## Finding the biaxial strain in the (001) plane at which Zr2TiPtSi4 (Pm) reaches a set density

I want the biaxial strain in the (001) plane at which Zr2TiPtSi4 (Pm) has a density of 6.57 g/cm³, to within 0.01 g/cm³. The runs are r2SCAN calculations in GPAW. I can only run the calculations at -1, 0, +1 and +2 %.

I start at 0 %, which gives 6.61 g/cm³. The last result is too high, and stretching a crystal usually lowers its density. I therefore chose +1 % as the next setting. Result: 6.57 g/cm³. That is inside the tolerance, and I need no further runs.